The search covers 11 crystals of three elements, of which one with a band gap of 0.74 eV, to within 0.10 eV, is required. Each candidate is calculated individually with PBE+D3(BJ) in Quantum ESPRESSO. Relaxation of the crystal structures was carried out in advance with PBE. Known values of the mean atomic mass for all candidates are collected in the table below.

```
candidate	structure	mean atomic mass (u)
Zn4TeS3	Cm	61
GaInO3	R-3c	47
Hg2TeSe	P3m1	152
Al2GaN3	Immm	28
GaIn4Sb5	R3m	114
AgPS3	C2/m	47
CuSeO4	Cmcm	34
Ag3I2Br	P-3m1	110
ZnCdTe2	R3m	108
SiGe3O8	C2	31
La2CdSi	Amm2	105
```

For crystals of three elements, earlier results suggest that a higher mean atomic mass usually accompanies a smaller band gap, and the candidates are chosen with this in mind.

GaInO3 is calculated first and gives 1.22 eV.

Since the value exceeds the target, the next candidate should have a higher mean atomic mass. The choice falls on Zn4TeS3 (61 u), which gives 0.80 eV.

The result matches the target of 0.74 eV, so this crystal is the one sought.